**Searching crystals of space group P4/mmm for a wanted effective hole mass**

Goal: find a crystal among 11 crystals of space group P4/mmm with an effective hole mass of 1.311 mₑ ± 0.040 mₑ. Each candidate gets its own PBEsol run in VASP. For each candidate, the band gap from earlier calculations is as follows.

<table>
<tr><th>candidate</th><th>band gap (eV)</th></tr>
<tr><td>CsMg4As2P</td><td>1.185</td></tr>
<tr><td>NaTlCl2</td><td>2.730</td></tr>
<tr><td>CsNaPb2I6</td><td>1.216</td></tr>
<tr><td>SrTiAl2O6</td><td>0.377</td></tr>
<tr><td>Mg2TeS</td><td>0.952</td></tr>
<tr><td>LuMgNO</td><td>0.734</td></tr>
<tr><td>Li4BrCl3</td><td>3.265</td></tr>
<tr><td>CaTiAl2O6</td><td>0.378</td></tr>
<tr><td>ScTa2AgO7</td><td>1.429</td></tr>
<tr><td>Ba2NaTlI6</td><td>2.408</td></tr>
<tr><td>CsMg4P3</td><td>1.270</td></tr>
</table>

The choice leans on earlier results for crystals of space group P4/mmm, where a larger band gap has mostly meant a larger effective hole mass.

1. The first run is for SrTiAl2O6: 0.618 mₑ.
2. That's too low, so next is a crystal with a larger band gap: ScTa2AgO7, at 1.429 eV. It gives 1.153 mₑ.
3. The result is below the target, so the next candidate should have a larger band gap. Ba2NaTlI6 has 2.408 eV and comes out at 1.788 mₑ.

Nothing found after three runs. The goal was 1.311 mₑ, and the results point to a band gap somewhere between 1.429 eV and 2.408 eV. No candidate left to try sits in that range. The nearest value came from ScTa2AgO7, with 1.153 mₑ.